Which of 11 oxygen vacancies has a defect formation energy of 5.19 eV, within 0.20 eV? We calculate the defect formation energy for one candidate at a time. Each run uses LDA in Quantum ESPRESSO. We start from known values. The table shows the maximum shift of a host atom of each candidate, taken from earlier calculations.

| candidate | crystal structure | defect | max. shift of a host atom (Å) |
|---|---|---|---|
| K3TaSb2O9 | P-3m1 | O vacancy (next to 1 Sb and 1 Ta), cell of 29 atoms | 0.329 |
| Sr2TiMnO6 | I4/m | O vacancy (site 1 of 2), cell of 39 atoms | 0.155 |
| AlGaIn2O6 | P-6m2 | O vacancy (next to 3 Al), cell of 29 atoms | 0.037 |
| Zr2SiGeO8 | I-4 | O vacancy (next to 1 Si), cell of 23 atoms | 0.191 |
| Mg2ZnO3 | P-3m1 | O vacancy (next to 6 Mg), +1.2% biaxial strain in the (0001) plane, cell of 23 atoms | 0.016 |
| ZrHf3O8 | P-4m2 | O vacancy (site 2 of 4), cell of 47 atoms | 0.085 |
| TiO2 | Pbcn | O vacancy, cell of 23 atoms | 0.251 |
| La2Si3O9 | P6_3/m | O vacancy (2-fold site), cell of 27 atoms | 0.325 |
| Ta2O5 | Pbam | O vacancy (site 1 of 3), cell of 27 atoms | 0.257 |
| Zr3HfO8 | Pmm2 | O vacancy (site 1 of 6), cell of 23 atoms | 0.142 |
| HfO2 | P4_2/nmc | O vacancy, cell of 23 atoms | 0.067 |

We know something about oxygen vacancies from earlier results. When their maximum shift of a host atom rises, their defect formation energy mostly falls. So a candidate with a larger maximum shift of a host atom likely has a lower defect formation energy. The O vacancy in Mg2ZnO3 is calculated first. Its defect formation energy is 7.32 eV. The last result is too high. We therefore try the O vacancy in Zr3HfO8, whose maximum shift of a host atom of 0.142 Å is larger. This gives 6.44 eV. A straight line through the last two results puts the target at a maximum shift of a host atom of about 0.321 Å. Of the remaining candidates, the O vacancy in La2Si3O9 comes nearest, with 0.325 Å. It gives 5.83 eV. The result is above the target. The next candidate should have a larger maximum shift of a host atom. We take the O vacancy in K3TaSb2O9, whose maximum shift of a host atom is 0.329 Å. It gives 3.75 eV. The search ends here without a match. Based on the results so far and the rule that guided the search, the wanted crystal should have a maximum shift of a host atom between 0.325 Å and 0.329 Å. None of the untried candidates has a maximum shift of a host atom in that range. The closest result was that of the O vacancy in La2Si3O9, with 5.83 eV. The search took four runs in total.